## The biaxial strain in the (110) plane needed for a chosen in-plane stress in ZnCu2SiTe4 (I-42m)

For ZnCu2SiTe4 (I-42m), which biaxial strain in the (110) plane brings the in-plane stress to 1.53 GPa, within 0.30 GPa? We calculate it with r2SCAN, using VASP. Any run has to use one of -3, -1.5, +1.5 and +3 %. Settings in between are not available.

The first run, at -1.5 %, gives -1.70 GPa. So far the result is too low. The physics helps here: more stretching needs more tensile stress. Following that, we run +1.5 % and obtain 1.61 GPa.

That is inside the tolerance. No further runs are needed. Exactly 1.53 GPa lies, by interpolation, at about +1.43 %.